One candidate at a time, the formation energy of 11 crystals of space group P6_3mc that contain tin is calculated with PET-OMat-S in UPET 0.3.1 until one lies within 0.0500 eV/atom of −0.8657 eV/atom.

Earlier calculations give the mean nearest-neighbour distance of each candidate, as listed below.

```
candidate  mean nearest-neighbour distance (Å)
Ge3Sn                                   2.5563
TiCuSn                                  2.6465
AgSnN                                   2.3730
Si2SnC3                                 1.9294
GdCuSn                                  2.7957
GeSn3C2                                 2.2901
ZnSnTe2                                 2.7789
SiSnC2                                  1.9670
YAuSn                                   2.8862
SnC                                     2.1990
SiSn3                                   2.6932
```

In earlier results for crystals of space group P6_3mc that contain tin, the formation energy is mostly lower where the mean nearest-neighbour distance is larger. This is used to choose the next candidate.

First in line is GeSn3C2, whose formation energy is 0.7201 eV/atom.

Too high. Next comes YAuSn, whose mean nearest-neighbour distance is larger, at 2.8862 Å, and its result is −0.8451 eV/atom.

Thus the crystal being looked for is found after two runs.